At which share of S replaced by Se does Zn2Cd2HgS5 (Cm) attain a mean nearest-neighbour distance of 2.500 Å (tolerance 0.006 Å)? This is addressed with PBE calculations performed in VASP. Calculations are available only at the following settings: 0, 20, 60, 80 and 100 %.

The search starts at 0 %, giving 2.444 Å. An extreme setting was tried first. Its result was too low, which leaves only the settings on one side of it. Of these, 20 % is run next and gives 2.458 Å. Taking the last two results as linear gives about 80 % for the target. The nearest available setting is 80 %, with 2.528 Å. From a straight line through the last two runs, the target lies at about 56 %. The run at 60 %, the closest available setting, gives 2.500 Å. The target of 2.500 Å is thus reached within tolerance after four runs.